**Screening crystals of space group Imma by maximum zone-centre phonon frequency without LO shift**

The target is a maximum zone-centre phonon frequency without LO shift of 580 cm⁻¹, with a tolerance of 20 cm⁻¹. We compute candidates from 10 crystals of space group Imma one after the other, using MACE-MPA-0 in MACE. Before the search starts, we list the volume per atom of each candidate from earlier calculations.

| candidate | volume per atom (Å³) |
|---|---|
| AlInCdO4 | 12.53 |
| LuZr2AlO7 | 12.43 |
| LaMnFe | 17.81 |
| TiAlCu | 14.73 |
| CaCeZr2O7 | 13.88 |
| ScFePd | 16.19 |
| ZrCrAgS4 | 20.83 |
| ZrSnS4 | 24.26 |
| AlCuMo | 13.59 |
| MnFeCoS4 | 15.05 |

Among crystals of space group Imma, a larger volume per atom has mostly gone together with a lower maximum zone-centre phonon frequency without LO shift in earlier results, and the search makes use of this.

We start with MnFeCoS4. The calculation gives 335 cm⁻¹. The result lies below the target. We move to a smaller volume per atom and choose LuZr2AlO7 (12.43 Å³), which yields 858 cm⁻¹. Drawing a straight line through the last two results, we expect the target at a volume per atom of about 13.82 Å³. The nearest candidate left is CaCeZr2O7 (13.88 Å³), which yields 742 cm⁻¹. Too high. Next comes TiAlCu, with a larger volume per atom of 14.73 Å³. We obtain 425 cm⁻¹. After four runs, we stop the search. Judging from the results and the rule that guides the search, the wanted crystal has a volume per atom between 13.88 Å³ and 14.73 Å³. No remaining candidate has a volume per atom in this interval. Of the computed crystals, TiAlCu comes closest, with 425 cm⁻¹.